# Finding the pressure that gives Ni3Cu (Cu3Au type) a wanted minimum optical phonon frequency

The question is which pressure gives Ni3Cu (Cu3Au type) a minimum optical phonon frequency of 189.2 cm⁻¹, to within 0.8 cm⁻¹, and it is answered by MACE-MPA-0 calculations in MACE. Calculations are available only at 0, 2, 4, 6 and 8 GPa, so the answer has to be chosen from among these settings.

A first calculation at 0 GPa yields 176.4 cm⁻¹. We started at one end of the available settings, and the value there is too low. Only the settings on the opposite side can help, so the next run uses 2 GPa and yields 180.8 cm⁻¹. Drawing a straight line through the last two results, we expect the target near 5.8 GPa. We therefore run at 6 GPa, the closest available setting, and obtain 189.1 cm⁻¹. That is close enough to the target, and the search is complete after three runs.